Among 10 films that contain lithium, we look for an ionisation energy of 5.869 eV, within 0.100 eV. Calculations with PBEsol in SIESTA handle one candidate at a time. These calculations start from structures relaxed with PBE.

Each candidate's band gap is already known from past calculations. The table gathers them in one place.

| candidate | crystal structure | film | band gap (eV) |
|---|---|---|---|
| LiBC(11-20) | P6_3/mmc | 4.1 Å | 0.22 |
| Rb2LiFeF6(11-20) | P-3m1 | 9.1 Å | 0.70 |
| LiAgF2(100) | Pmn2_1 | 7.8 Å | 1.20 |
| Li2ZrO3(010) | C2/c | 4.5 Å | 1.68 |
| Li2TaNbO6(11-20) | R-3 | 7.8 Å | 2.59 |
| LiTaO3(0001) | R-3 | 9.7 Å | 4.46 |
| LiP5(100) | Pna2_1 | 10.5 Å | 0.58 |
| Li2CO3(001) | C2/c | 11.5 Å | 5.04 |
| Li3AgBrCl3(100) | I4mm | 10.3 Å | 2.79 |
| KLi2PS4(100) | I-42m | 9.8 Å | 2.56 |

Past calculations on films that contain lithium point to a trend. A larger band gap mostly comes with a higher ionisation energy. This guides the choice of candidates.

1. The search opens with LiTaO3(0001). Its ionisation energy is 6.783 eV.
2. The result is too high. The next pick is Li3AgBrCl3(100), with a smaller band gap of 2.79 eV. It returns 5.905 eV.

The result falls within the tolerance. This is the crystal the search set out to find.